**Finding the pressure at which TiNiSi4 (Amm2) reaches a given density**

Using PBEsol in VASP, we search for the pressure at which the density of TiNiSi4 (Amm2) lies within 0.010 g/cm³ of 4.798 g/cm³. In this exercise the calculations can be carried out only at the settings 0, 2.5, 5 and 7.5 GPa, so the answer must be chosen from among these values.

At 0 GPa, the starting point, the result is 4.634 g/cm³. So far the value is too low. Since pressure raises the density, the next setting should lie on the side that corrects this, and we therefore try 2.5 GPa, which gives 4.723 g/cm³.

The straight line through the two latest runs meets the target at about 4.6 GPa. Taking the nearest available setting, 5 GPa, we find 4.805 g/cm³. The result is within the tolerance of the target, so we stop here, having made three runs.